We looked for the pressure at which the density of Ti3SnPb2O9 (P4/mmm) comes to 7.80 g/cm³, allowing a tolerance of 0.01 g/cm³. Each run used PBEsol in VASP 6.6.1. Bear in mind that we can only look at 0, 2, 4 and 6 GPa, since those are the settings for which runs can be done here.

A first calculation at 4 GPa yields 7.72 g/cm³. The value so far is too low. Since pressure raises the density, the next setting to try is 6 GPa, which gives 7.80 g/cm³. The search is finished: the result lies within the tolerance, reached in two runs.